Here is the search for a density of states near the Fermi level of 0.868 states/eV per atom, within 0.020 states/eV per atom, among 11 films that contain titanium. Each candidate was calculated in turn with PBEsol in the unnamed code.

I have listed the mean nearest-neighbour distance for every candidate below, as known from earlier calculations.

| candidate | crystal structure | film | mean nearest-neighbour distance (Å) |
|---|---|---|---|
| TiSe(11-20) | NiAs type | 5.0 Å | 2.4790 |
| TiCrCN(11-20) | R3m | 8.9 Å | 1.9138 |
| TiSi2(001) | Fddd | 4.3 Å | 2.4703 |
| TiGe2(100) | Fddd | 6.2 Å | 2.5425 |
| Ti20Al9Si6(0001) | – | 11 Å, Si at the surface | 2.6402 |
| Ti3NbCN3(11-20) | R3m | 4.5 Å | 2.0535 |
| Ti4Al5Ag(110) | P4/mmm | 6.0 Å | 2.7440 |
| Ti2CoNi2Si4(11-20) | P3m1 | 7.7 Å | 2.2939 |
| Ti2CrN3(001) | Immm | 17.5 Å | 2.0335 |
| Ba2TiMnSe6(10-10) | P-3m1 | 6.0 Å | 2.6153 |
| ZrTiNbN3(11-20) | P3m1 | 7.7 Å | 2.0579 |

To choose, I relied on what earlier results show for films that contain titanium: where the mean nearest-neighbour distance is larger, the density of states near the Fermi level is mostly higher too.

Ti20Al9Si6(0001) came first and gave 0.957 states/eV per atom.

With the result too high, TiGe2(100) came next because of its smaller mean nearest-neighbour distance (2.5425 Å). It gave 0.876 states/eV per atom.

Since this is within the tolerance, this crystal is the answer, found after two runs.